Consider 15 crystals of three elements. Using PBEsol in VASP, we calculate the Debye temperature candidate by candidate until one reaches 151.58 K within 10.00 K. For each candidate, the mean nearest-neighbour distance has been calculated before, and we gather these values in the table below.

| candidate | mean nearest-neighbour distance (Å) |
|---|---|
| Pb4Se3S (Pm-3m) | 3.030 |
| Na4Br3F (Pm-3m) | 2.867 |
| KTaO3 (Cmmm) | 2.132 |
| Mg2SnTe3 (Immm) | 2.976 |
| Cs3Br2Cl (P-3m1) | 3.603 |
| Sr4TeO3 (Pm-3m) | 2.853 |
| Si5Sn2C (Cmm2) | 2.202 |
| ScAlP2 (P-4m2) | 2.426 |
| LiAuO (Cmme) | 1.892 |
| HfTaGe2 (P4/mmm) | 2.634 |
| AlCu2Ag2 (I4mm) | 2.568 |
| Hg3Te2Se (I-4m2) | 2.752 |
| WSiC2 (P6_3mc) | 1.928 |
| GaInO3 (R-3) | 1.988 |
| ZrTiC (R3m) | 2.168 |

For crystals of three elements, earlier results indicate that mean nearest-neighbour distance and Debye temperature mostly run against each other. A larger mean nearest-neighbour distance tends to mean a smaller value of Debye temperature, and we let this steer the search.

First we calculate ZrTiC and obtain a Debye temperature of 505.75 K. We are above the target and therefore move to a larger mean nearest-neighbour distance. For Cs3Br2Cl, at 3.603 Å, we find 145.12 K. This is the crystal we were looking for, and it took two runs to find it.